To find an effective electron mass of 1.667 mₑ within 0.020 mₑ among 10 crystals that contain carbon, we calculated the candidates one at a time with SCAN in VASP 6.6.1. These calculations start from structures that were relaxed with PBEsol beforehand.

From earlier calculations, the candidates have the following values of band gap:

```
candidate   structure  band gap (eV)
Si3CO8           C2/m            3.6
SrHfCO           P3m1            1.8
Si5SnC6          P3m1            1.0
ZrSiC2            R3m            1.3
BaSrC4S4N4         C2            4.1
TaRuCN            R3m            0.4
SrGeCO           P3m1            1.1
Si2SnCO8        P-4m2            3.7
TiSiC2            R3m            1.6
TiSi4C5          P3m1            1.2
```

Since earlier results for crystals that contain carbon show a larger band gap mostly going with a larger effective electron mass, the search follows that pattern when choosing candidates.

We start with ZrSiC2, which gives 0.496 mₑ. Since that is too low, we pick BaSrC4S4N4, whose band gap is larger at 4.1 eV. Its result is 1.660 mₑ. So this is the crystal we were looking for.